The task is to find the biaxial strain in the (001) plane that brings the minimum direct gap of ScAlN2 (P-4m2) to 2.81 eV, within 0.01 eV, using PBEsol in VASP. Our options for the calculation are -1, 0, +1 and +2 %. Any answer has to be one of these.

First we try −1 %, which gives 2.89 eV. Look at where we started: an end of the range, and the value was already too high. Only one direction is left, so we go to +1 %, which gives 2.81 eV. Close enough to 2.81 eV, and the search ends after two runs.